This search looks for the pressure at which the band gap of Zr3TiO8 (Amm2) equals 3.76 eV within 0.01 eV. Each run is an mBJ calculation in VASP 6.6.1. For the structures, I used the result of a relaxation with r2SCAN done before these runs. Runs are possible at 0, 4, 8 and 12 GPa, and at no settings outside this list.

The first run, at 0 GPa, gives 3.66 eV. Because the first run, at the end of the range, gave a value that was too low, I could only move in one direction. I chose 8 GPa and obtained 3.76 eV. That is within the tolerance, so the search stops here.